A search over share of Al replaced by Si for a target lattice parameter a in ScAlN2 (P3m1)

This protocol describes a search for the share of Al replaced by Si at which the lattice parameter a of ScAlN2 (P3m1) equals 3.2736 Å within 0.0020 Å. All runs use MACE-MPA-0+D3(BJ) in MACE. Keep in mind that calculations are possible at 0, 11.11, 16.67 and 25 % and at no other settings.

We start at 0 % and obtain 3.2995 Å.

Because the opening run was made at an extreme setting and already gave a value that is too high, the search can only move in one direction. We continue with 11.11 %, which yields 3.2811 Å.

A straight line through the last two runs reaches the target at about 15.6 %. The nearest available setting is 16.67 %, which gives 3.2735 Å.

With this, the target of 3.2736 Å is met within the tolerance, and the search stops.